Finding the share of Ga replaced by Al at which LiGaO2 (R-3m) attains a chosen lattice parameter a

The aim here is to find at which share of Ga replaced by Al the lattice parameter a of LiGaO2 (R-3m) comes to 2.941 Å, within 0.006 Å. I answer this with MACE-MPA-0 calculations in MACE 0.3.16. Calculations can be carried out only at the following settings: 0, 33.3, 66.7 and 100 %.

I began at 66.7 % and obtained 2.866 Å. With the result below the target and no direction yet known, I tried 100 % next, which gave 2.830 Å. The change was in the wrong direction. Switching to 33.3 %, on the other side, gave 2.903 Å. The result approached the target but did not reach it. Going on to 0 % gave 2.941 Å. With this value inside the tolerance, I stopped the search after four runs in total.